This search aimed to find the biaxial strain in the (010) plane that brings the volume per atom of Ni4SiSn3 (Pm) to 16.045 Å³, within 0.030 Å³. All runs used PBEsol in CP2K. Only the settings -1.5, 0, +1.5 and +3 % were available for the runs.

A first run was made at +3 % and gave 16.105 Å³.

Because stretching a crystal usually gives it more volume and the last result was too high, the next setting followed directly: +1.5 %. Its run gave 15.958 Å³.

We found no setting that hit 16.045 Å³ within the tolerance. The neighbouring settings +1.5 % and +3 % fell on either side of it, and the closer result came from +3 %, at 16.105 Å³. A straight line through both results crossed the target near +2.4 %.